# Biaxial strain in its plane required for a target film height in ScBiTe2S (single layer)

The biaxial strain in its plane that brings the film height of ScBiTe2S (single layer) to 6.60 Å ± 0.01 Å is sought, using r2SCAN in GPAW 26.7.0. Runs are possible only at 0, +1, +2 and +3 %.

The search begins at 0 %, with a result of 6.81 Å.

The first run already used a setting at the end of the range, and its value came out too high. That leaves only the settings on one side of it, so the next run uses +2 %. It gives 6.67 Å.

A straight line through the last two runs reaches the target near +3.0 %. The nearest available setting, +3 %, gives 6.60 Å.

That meets the target within the tolerance. The search stops here after three runs.